Which of these 8 crystals that contain indium has a band gap of 0.49 eV, within 0.04 eV? The band gap is calculated with LDA in CP2K, one candidate at a time. Each crystal structure had first been relaxed with PBE, and these calculations build on that. The table below gives the known mean atomic mass for each candidate.

```
candidate     structure  mean atomic mass (u)
AlGa3In4AsN7         Pm                  54.3
YScInN3            P3m1                  48.5
ZrInCN           P4/mmm                  58.0
YAl3In4N8            Cm                  46.3
AlIn2P3           P-3m1                  58.3
AlGa2InO6            R3                  37.7
ScGaIn2N4          Cmmm                  50.0
Sc4InN5            C2/m                  36.5
```

Among crystals that contain indium, a higher mean atomic mass has mostly gone with a smaller band gap in earlier results. That is a useful guide for picking the next candidate.

The first candidate is ZrInCN, and its band gap comes out as 0.00 eV.

To bring the value up, a crystal with a lower mean atomic mass is needed. AlGa3In4AsN7, with a mean atomic mass of 54.3 u, gives 0.00 eV.

Too low. Moving to a lower mean atomic mass, the next choice is YScInN3 (48.5 u), which yields 1.08 eV.

A straight line through the last two results puts the target at a mean atomic mass of about 51.7 u. Of the candidates left, ScGaIn2N4 comes nearest, at 50.0 u, and gives 0.47 eV.

That is close enough to 0.49 eV, which makes this the crystal the search was after.